Search among films with (111) faces for a target electron affinity

Among 14 films with (111) faces, we looked for an electron affinity of 3.81 eV to within 0.20 eV, calculating one candidate at a time with PBEsol in Quantum ESPRESSO.

From earlier calculations we had the following values of band gap for the candidates.

```
candidate      crystal structure                               film  band gap (eV)
Ca2OsH6(111)               Fm-3m                              4.1 Å          2.681
Si(111)                  diamond                    9.5 Å, H-capped          1.006
Na2PtH6(111)               Fm-3m                             12.5 Å          3.619
Si3F(111)                      –    9 Å, H-capped, F at the surface          0.766
Ag8SeO3(111)                   –            11 Å, Se at the surface          0.644
Ge3H(111)                      –   10 Å, H-capped, H at the surface          0.416
Ge3Cl(111)                     –  10 Å, H-capped, Cl at the surface          0.243
Cs2SnCl6(111)              Fm-3m                             17.9 Å          2.696
SrF2(111)               fluorite                              6.6 Å          6.415
LaB6(111)                  Pm-3m                              4.8 Å          0.176
Mg2Si(111)          antifluorite                             18.3 Å          0.320
PbF2(111)               fluorite                             13.6 Å          4.183
Li2S(111)           antifluorite                             13.1 Å          3.493
C(111)                   diamond                    6.2 Å, H-capped          2.920
```

Among films with (111) faces, a larger band gap had mostly gone with a smaller electron affinity in earlier results, and we chose candidates accordingly.

1. We started with Ge3H(111), which gave 4.04 eV.
2. This was too high, so a crystal with a larger band gap came next: Ag8SeO3(111), whose band gap is 0.644 eV. It gave 4.45 eV.
3. Ag8SeO3(111) did not follow the rule of thumb: its result lay further from the target. The band gap was not all that mattered, so we kept going. Since the result was too high, we chose Si(111), with a larger band gap (1.006 eV). Its result was 3.79 eV.

This crystal met 3.81 eV, which ended the search after three runs.